The task is to find the biaxial strain in the (001) plane at which Al4PN3 (Pm) has a mean nearest-neighbour distance of 1.9690 Å, to within 0.0008 Å. The mean nearest-neighbour distance is calculated with PBE in VASP 6.6.1. Only the settings 0, +0.5, +1 and +1.5 % are available for the runs, so the answer has to be one of these.

The search begins with a run at 0 %, which gives 1.9586 Å. It is known that stretching a crystal usually moves its atoms apart. Since the value so far is too low, this points the search toward +1 %, and that setting gives 1.9676 Å.

We are moving the right way but have not arrived yet, so we continue to +1.5 %. The result is 1.9716 Å. The closest result is the one for +1 %, at 1.9676 Å, but it is still outside the tolerance. The target of 1.9690 Å lies between the results for the neighbouring settings +1 % and +1.5 %, and a straight line between those two results reaches it at about +1.18 %.